## Finding the share of P replaced by As that gives Ga2InP3 (Cm) the right lattice parameter c

This search looks for the share of P replaced by As that brings the lattice parameter c of Ga2InP3 (Cm) to 7.08 Å, to within 0.01 Å, using PBEsol in VASP. Runs are available at 0, 16.7, 50, 83.3 and 100 % and at no other settings.

A first calculation at 100 % yields 7.12 Å. The search began at the edge of the range, where the result turned out too high. That narrowed the options to settings on one side only, and the following run, with 50 %, gives 7.00 Å.

A linear estimate from the last two runs points to roughly 83 %, so the next run uses the nearest available setting, 83.3 %, and yields 7.08 Å. This result is close enough to the target of 7.08 Å, and the search stops.